The exercise asked at which biaxial strain in the (100) plane the strain normal to the plane of Ge2Bi2Te5 (Cm) reached 1.23 %, within 0.10 %. Calculations with PET-OMat-S in UPET were used to answer it. The available settings were -2, -1, +1 and +2 %, and no calculations were made between or beyond them.

At -1 %, the first calculation gave 0.55 %.

The result so far was too low. Since a crystal that is stretched in a plane usually gets thinner across it, the next run used -2 %, which gave 1.20 %. With the result inside the tolerance around the target of 1.23 %, the search finished after two runs.